This part of the data set looks for a crystal among 12 crystals that contain titanium whose formation energy is −3.0543 eV/atom, to within 0.1000 eV/atom. Candidates are calculated one after the other with PBEsol in VASP.

Earlier calculations give the mean nearest-neighbour distance of each candidate, and these values are listed in the following table.

| candidate | mean nearest-neighbour distance (Å) |
|---|---|
| MgTiIn2S6 (R3) | 2.46 |
| ScTi2TlS6 (Pmm2) | 2.40 |
| TiCoBi2O6 (Fm-3m) | 2.06 |
| La2MgTiO6 (R-3) | 2.04 |
| HfTi2VO8 (P-4m2) | 1.95 |
| Ti2VWO8 (Pmmm) | 1.94 |
| TiTaSi2 (Immm) | 2.56 |
| TiVCd3Cu3 (P4mm) | 2.60 |
| TiO2 (rutile) | 1.94 |
| TiAl8CoCu2 (P422) | 2.50 |
| HfTi2VS8 (P2/m) | 2.38 |
| TiTaAl2 (Amm2) | 2.80 |

In earlier results for crystals that contain titanium, a higher formation energy mostly appears together with a larger mean nearest-neighbour distance, and the search used this relation to decide which candidates to calculate.

The first candidate is TiAl8CoCu2, which gives −0.1719 eV/atom. To bring the value down, the search turns to TiO2, which has a smaller mean nearest-neighbour distance of 1.94 Å. Its result is −3.1446 eV/atom. This crystal is therefore the one the search was looking for, found after two runs.